At which biaxial strain in the (001) plane does the effective hole mass of SiGeO4 (Cmmm) reach 1.233 mₑ, within 0.006 mₑ? We answer this with PBEsol calculations in VASP. We can run the calculations only at -1, 0, +1 and +2 %.

The first run, at 0 %, gives 1.254 mₑ. This is too high, and one run does not show which way to go, so we try −1 % next. It gives 1.222 mₑ. Our runs at −1 % and 0 % enclose 1.233 mₑ, but both miss it by more than the tolerance, and no setting lies between them. We therefore report −1 % as the closest, with 1.222 mₑ. A linear estimate places 1.233 mₑ at about −0.7 %.